Calculations with PET-MAD-S 1.6 in UPET 0.3.1 serve to establish the biaxial strain in the (001) plane at which BaSe (rock salt) attains an in-plane stress of 0.92 GPa, within 0.10 GPa. The available runs are restricted to the settings -1, -0.5, +0.5 and +1 %.

Starting at -0.5 %, the calculation returns -0.49 GPa. As the current value is too low and more stretching needs more tensile stress, the search moves to +1 %. The result there is 0.93 GPa. The result agrees with the target of 0.92 GPa within the tolerance, so no further run is needed.